Selecting from crystals of space group P3m1 by minimum direct gap

Among 15 crystals of space group P3m1, one with a minimum direct gap of 0.95 eV (tolerance 0.10 eV) is sought. Each candidate is calculated separately, G0W0@PBE in VASP. The crystal structures had been relaxed with PBE before these calculations. The table lists the mean atomic mass, known beforehand, for each candidate.

```
candidate   mean atomic mass (u)
ZnCd2Te2Se                104.06
ZnBeSe2                    58.08
AlGaInP3                   50.74
Al4As3P                    45.46
ScB5N6                     15.25
ZnBeO2                     26.60
Si4GeC5                    24.50
Ga2InN3                    49.38
Ca2Zn2SeS3                 48.26
Al2InSb3                   89.01
ZnBeS2                     34.63
YScInN3                    48.45
MgZn2Te2Se                 81.54
AlGaSbAs                   73.35
TiC                        29.94
```

Among crystals of space group P3m1, a higher mean atomic mass has mostly gone with a smaller minimum direct gap in earlier results. The search uses this to pick candidates.

1. Run 1, Al2InSb3: 1.07 eV.
2. Too high, so a crystal with a higher mean atomic mass is next: ZnCd2Te2Se (mean atomic mass 104.06 u). It gives 0.96 eV.

That is within the tolerance around the target of 0.95 eV, so this crystal is the answer. The search took two runs.